We want to find the strain along [001] under uniaxial stress at which CaF2 (fluorite) has a minimum direct gap of 7.326 eV, allowing 0.010 eV either way. Each run is a calculation with PBEsol in VASP 6.6.1. Runs are available at 0, +1, +2 and +3 % and at no other settings.

We start at 0 % and get 7.466 eV.

The value from the first run, made at the end of the range, is too high. The remaining settings all lie on one side, so +1 % comes next. It yields 7.402 eV.

The straight line through our last two points crosses the target near +2.2 %. Running at +2 %, the closest setting, gives 7.331 eV.

This lies within the tolerance, so we are done.